For SiC (zinc blende), I searched for the shear strain between [110] and [001] that gives a minimum direct gap of 4.454 eV within 0.008 eV, using PBEsol in Quantum ESPRESSO 7.5. The setting can only take the values 0, +0.75, +1.5 and +2.25 %.

The initial calculation at +0.75 % gives 4.410 eV.
Too low. With a single point the direction is unknown, so a second run at 0 %: 4.459 eV.
That is close enough to 4.454 eV to be within the tolerance, so no further runs are needed.
The exact value 4.454 eV lies at about +0.077 %, by interpolation between runs.